Which isotropic strain brings the width of the top valence band of YN (rock salt) to 2.12 eV? We accept results within 0.01 eV. Each run is done with the unnamed code at the PBEsol level. Runs can be done at 0, +1, +2.5 and +3 % and nowhere else. Any answer has to come from one of these settings.

Starting point: 0 %. This gives 2.32 eV.

Run one sat at the edge of the available settings. The value it gave was too high. So the search can only move one way from here. Next up is +1 %, which gives 2.24 eV.

The last two runs suggest, by a straight line, a setting of about +2.50 %. The closest we can use is +2.5 %. It gives 2.12 eV.

That is close enough to 2.12 eV. We stop after three runs.